The aim was a change in volume per atom of −11.273 % for AlB2As3 (P-6m2), within 0.400 %, by adjusting the pressure. All runs were LDA calculations in the unnamed code. I should mention that I'm limited to 2, 4, 6 and 8 GPa, and runs at any other setting aren't possible.

At 2 GPa, the starting point, the result was −4.112 %. The first run used a setting at one end of the range, and its result was too high. That leaves only the settings on one side, so I tried 4 GPa next, which gave −7.041 %. Going by a straight line through the two most recent runs, the target should lie near 6.9 GPa. I used the nearest available setting, 6 GPa, which gave −9.386 %. Fitting a straight line to the last two runs points to about 7.6 GPa. The run at 8 GPa, as close to that as the settings allow, gave −11.354 %. That falls within the tolerance, so no further runs were needed.